I searched for the biaxial strain in the (100) plane at which the calculated density of TiVSi4 (F222) equals 4.49 g/cm³ within 0.01 g/cm³. All runs used r2SCAN in VASP. I could run the calculations only at the following settings: -2, -1, 0, +1 and +2 %.

My first calculation was made at +1 % and gave 4.35 g/cm³. It is known that stretching a crystal usually lowers its density. Because the current value was too low, this pointed to 0 % as the next setting, and the run there gave 4.42 g/cm³.

According to a linear estimate, the target lies at about -1.0 %. The run at -1 %, as close to this as the settings allow, gave 4.49 g/cm³. With this value inside the tolerance, I ended the search, having made three runs.